**Screening single layers that contain selenium for a target electron affinity**

Among 10 single layers that contain selenium, one with an electron affinity of 4.82 eV to within 0.05 eV is sought. Candidates are calculated one after another, using revPBE in GPAW 26.7.0.

The table below lists the band gap of each candidate, taken from earlier calculations.

| candidate | band gap (eV) |
|---|---|
| SnSe | 1.116 |
| PtSe2 | 1.364 |
| MoSe2 | 1.386 |
| Sc2Te2Se | 0.518 |
| WMoSe4 | 1.410 |
| ZrSe2 | 0.581 |
| ZnAl2Se4 | 1.055 |
| Bi2Te2Se | 0.886 |
| HfSe2 | 0.741 |
| WSe2 | 1.496 |

Earlier results for single layers that contain selenium show that those with a larger band gap mostly have a smaller electron affinity. This guides the choice of candidates.

The first calculation, for SnSe, gives 3.28 eV.

With the value too low, the next choice is Sc2Te2Se, whose band gap of 0.518 eV is smaller. The calculation gives 4.79 eV.

The result agrees with the target of 4.82 eV within the tolerance, and this crystal is therefore the one that was sought.